Selecting from films that contain niobium by surface energy

The question is which of 17 films that contain niobium reaches a surface energy of 2.5 J/m², with a tolerance of 0.1 J/m². PBE calculations in Quantum ESPRESSO 7.5 test one candidate at a time. Earlier calculations supply the mean nearest-neighbour distance for all candidates, which are listed here.

| candidate | crystal structure | film | mean nearest-neighbour distance (Å) |
|---|---|---|---|
| NbAs(100) | I4_1md | 5.2 Å | 2.566 |
| TiNbO4(100) | Cmmm | 6.7 Å | 1.911 |
| NbReSi4(100) | C2/m | 7.9 Å | 2.537 |
| NbC(110) | rock salt | 14.3 Å | 2.188 |
| NbO2(100) | C2/m | 12.4 Å | 1.925 |
| NbP(110) | I4_1md | 7.1 Å | 2.468 |
| Nb2CO(10-10) | R-3m | 3.7 Å | 2.127 |
| ScNbB2(100) | Pmn2_1 | 7.9 Å | 2.062 |
| LuNbO4(001) | P2/c | 10.5 Å | 1.941 |
| Ba2LaNbO6(010) | C2/m | 6.1 Å | 2.146 |
| HfNbCN(110) | P4/mmm | 4.5 Å | 2.157 |
| Sr2TiNbO6(100) | I4/m | 8.5 Å | 2.051 |
| Ta2NbRu3(110) | P4/mmm | 6.5 Å | 2.657 |
| Nb2CN(100) | C2/m | 6.7 Å | 2.145 |
| NbMnO4(100) | I-4m2 | 5.9 Å | 1.869 |
| TaNbO5(100) | Pmn2_1 | 3.9 Å | 1.857 |
| NbW2Si6(001) | C2/m | 9.0 Å | 2.537 |

Within films that contain niobium, mean nearest-neighbour distance and surface energy mostly rise together in earlier results, with a larger mean nearest-neighbour distance giving a higher surface energy. This guides which candidate comes next.

NbMnO4(100) comes first. Its surface energy is 0.5 J/m².

Since the value is too low, NbW2Si6(001) follows, with its larger mean nearest-neighbour distance of 2.537 Å. The result is 2.5 J/m².

Its result matches the target of 2.5 J/m² within the tolerance, and the search stops after two runs.